**Finding the biaxial strain in the (001) plane that gives AlRu (CsCl type) a chosen minimum optical phonon frequency**

At which biaxial strain in the (001) plane does the minimum optical phonon frequency of AlRu (CsCl type) reach 297.10 cm⁻¹? We allow a tolerance of 2.00 cm⁻¹ and find the answer with MACE-MPA-0 calculations in MACE. It helps to know from the start that runs are possible only at -2.4, -1.2, +1.2 and +2.4 % and at no setting in between.

To start, we run the calculation at +1.2 %. It gives 272.12 cm⁻¹. The value is below the target. With only one result, we do not yet know which direction raises it, so we try −2.4 % next and get 304.65 cm⁻¹.

A linear estimate from the last two runs puts the target at about −1.6 %. The nearest setting we can use is −1.2 %, which gives 297.15 cm⁻¹. This is close enough to the target of 297.10 cm⁻¹, so the search ends after three runs.